Among 16 crystals of space group Cm, one with an electronic permittivity of 6.3 to within 0.1 is sought. Candidates are calculated one after another, using PBEsol in the unnamed plane-wave code. The band gap of each candidate is known from earlier calculations and is listed below.

| candidate | band gap (eV) |
|---|---|
| MgCd5S6 | 1.340 |
| Al3GaTe2S4 | 1.885 |
| Ga4Te2Se3S | 1.538 |
| Mg2Cd2SeS3 | 1.769 |
| Y2ScBN4 | 1.697 |
| NaLi2Sc3N3Cl3 | 3.476 |
| CaMg3Se4 | 2.402 |
| ScAl2InO6 | 3.222 |
| Ga4Te2SeS3 | 1.828 |
| B4As3P | 0.934 |
| Mg4TeS3 | 1.835 |
| HfSnO4 | 2.618 |
| Mg3Be2CdTe6 | 2.066 |
| Ga3InTe2S4 | 1.855 |
| KLi3Tl2I3Br3 | 2.505 |
| Lu3YO6 | 3.992 |

Among crystals of space group Cm, a larger band gap has in earlier results mostly gone with a lower electronic permittivity, and the choice is made accordingly.

The search begins with HfSnO4, which gives 4.1.

This is below the target, so a crystal with a smaller band gap is taken next: Ga4Te2Se3S, with a band gap of 1.538 eV. It gives 7.3.

Joining the two latest results by a straight line gives a band gap of roughly 1.875 eV for the target. Among those left, Al3GaTe2S4, with 1.885 eV, lies nearest. Its result is 6.2.

The result agrees with the target of 6.3 within the tolerance, and this crystal is therefore the one that was sought.